## Selecting one of the crystals of space group P6_3/mmc that contain lead by its elastic constant C12

We looked for a crystal with an elastic constant C12 of 26.42 GPa, within 1.00 GPa, among 10 crystals of space group P6_3/mmc that contain lead. Each candidate was calculated in turn with MACE-MPA-0 in MACE 0.3.16. The table below lists the formation energy of the candidates, taken from earlier calculations.

| candidate | formation energy (eV/atom) |
|---|---|
| LiSiPb | 0.14 |
| LiSnPb | -0.10 |
| InPb2N | 0.37 |
| KPbAs | -0.19 |
| InSiPb | 0.36 |
| Li9Pb4 | -0.28 |
| La2MgPb | -0.17 |
| SrSnPb | -0.41 |
| PbBiO2 | -0.96 |
| Li2MgPb | -0.21 |

Previous results had indicated that, among crystals of space group P6_3/mmc that contain lead, a higher formation energy usually meant a higher elastic constant C12, and candidates were chosen with this in view.

The first candidate was InSiPb, whose elastic constant C12 came out at 53.46 GPa.

Since the result was too high, the search moved to Li9Pb4, a crystal with a lower formation energy of -0.28 eV/atom. Its value was 22.34 GPa.

A straight line through the last two results put the target at a formation energy of about -0.20 eV/atom. Of the candidates left, Li2MgPb came nearest, at -0.21 eV/atom, and it gave 26.73 GPa.

This crystal matched the target, and the search was complete after three runs.